Problem: at which biaxial strain in the (001) plane does the volume per atom of RbAgO (I4/mmm) reach 24.10 Å³, within 0.02 Å³? We answer this with calculations using MACE-MPA-0+D3(BJ) in MACE. Only the settings -1.5, -1, -0.5 and 0 % are available for the calculations.

The first run is at 0 %. It gives 24.55 Å³. The value so far is too high. We know that stretching a crystal usually gives it more volume. This tells us which side to search. The next setting is -1 %, and it gives 24.24 Å³. From the last two points, a straight line predicts the target at roughly -1.45 %. We choose -1.5 %, which is closest. The result is 24.09 Å³. The value matches the target within the tolerance. The search is complete after three runs.